Ni (fcc) with the share of Ni replaced by Pd varied to match a required maximum atomic spin moment

For Ni (fcc), the question was which share of Ni replaced by Pd would bring the maximum atomic spin moment to 0.64 μB, within 0.01 μB. Runs with PBE in SIESTA 5.4.2 were made to settle it. The available settings were 0, 25, 50 and 75 %, and no calculations were made between or beyond them.

The search started with a run at 25 %, which gave 0.73 μB.

The value was too high. Since one run could not tell us the direction, we tried 75 % next and obtained 0.87 μB.

Since the last step had gone the wrong way, we tried 0 % instead, which gave 0.65 μB.

The result was close enough to 0.64 μB, within the tolerance, and the search stopped here.